For NaLiMg2F6 (Amm2), the lattice parameter c should reach 9.55 Å, give or take 0.03 Å. The setting varied is the pressure, and each run uses PET-OMat-S+D3(BJ) in UPET 0.3.1. Runs are available only at the following settings: 0, 2.5, 5 and 10 GPa.

At 5 GPa, the starting point, the result is 9.40 Å.

At this point the value is too low. We know that pressure usually shortens the lattice parameters. Following that, the next choice is 0 GPa, and the result is 9.70 Å.

A linear estimate based on the last two runs suggests 2.5 GPa. Since 2.5 GPa is the nearest setting available, that is where the next run goes. It gives 9.54 Å.

This is close enough to 9.55 Å, so no further runs are needed.

The following table gathers every run described so far, listed in the order they were done.

| pressure (GPa) | c (Å) |
|---|---|
| 5 | 9.40 |
| 0 | 9.70 |
| 2.5 | 9.54 |